Searching crystals that contain tungsten for a given formation energy

Problem: from 10 crystals that contain tungsten, find a crystal with a formation energy of -1.14 eV/atom (tolerance 0.04 eV/atom). The formation energy is computed with PBEsol in the unnamed plane-wave code for one candidate at a time. The mean atomic mass of each candidate is already known and listed below.

\begin{tabular}{lr}
\hline
candidate & mean atomic mass (u) \\
\hline
TaNbRu3W (P4mm) & 127 \\
ZrTi2WN2 (Amm2) & 66 \\
Nb5Co4W (P4/mmm) & 88 \\
WMoSi2Ge2 (P4/mmm) & 80 \\
AgW2 (CdI2 type) & 159 \\
TaWN2 (Cm) & 98 \\
TiWC (Cmmm) & 81 \\
Ti2VWO8 (Cmmm) & 38 \\
Ta3Al2W3 (R32) & 144 \\
Ti2TaW5 (I4/mmm) & 149 \\
\hline
\end{tabular}

Among crystals that contain tungsten, earlier results show a common trend: the higher the mean atomic mass, the higher the formation energy, in most cases. This trend directs the search.

First, Ta3Al2W3 is calculated, with a formation energy of -0.11 eV/atom.

The result is above the target. The next candidate should have a lower mean atomic mass, and Nb5Co4W (mean atomic mass 88 u) gives -0.02 eV/atom.

Against the rule of thumb, Nb5Co4W lies further from the target than the previous candidate. Factors other than the mean atomic mass also play a part. The search continues. Since the value exceeds the target, we turn to a crystal with a lower mean atomic mass, Ti2VWO8 (38 u). Its result is -2.66 eV/atom.

A linear estimate places the target near a mean atomic mass of 67 u. The next candidate is ZrTi2WN2 (66 u), the closest of those remaining, with a result of -1.14 eV/atom.

With a result this close to -1.14 eV/atom, this crystal is the one looked for, and the search is complete.